Our goal is a formation energy of −2.4355 eV/atom, within 0.0800 eV/atom, among 8 crystals of space group C2. We compute the formation energy of one candidate after another with PBEsol in GPAW. Our starting point is the mean atomic mass of each candidate, listed below.

```
candidate      mean atomic mass (u)
Sc2TaNbGe4O16                  37.9
Fe6CoNiB8                      33.7
Ge2SeS3                        53.4
AgAsO2                         53.7
In2Ag2Te3S                    107.5
Si2Se3S                        54.2
MgZn2Cd3O6                     49.0
Y4TaNb2SbO16                   45.8
```

Among crystals of space group C2, a higher mean atomic mass mostly goes with a higher formation energy, according to earlier results. This guides our next pick.

For AgAsO2, our first candidate, the formation energy is −0.7760 eV/atom.

Since the value lies above the target, we move to a lower mean atomic mass and take Sc2TaNbGe4O16, at 37.9 u. It yields −2.4298 eV/atom.

The result lies within the tolerance of the target, which makes this the crystal we seek.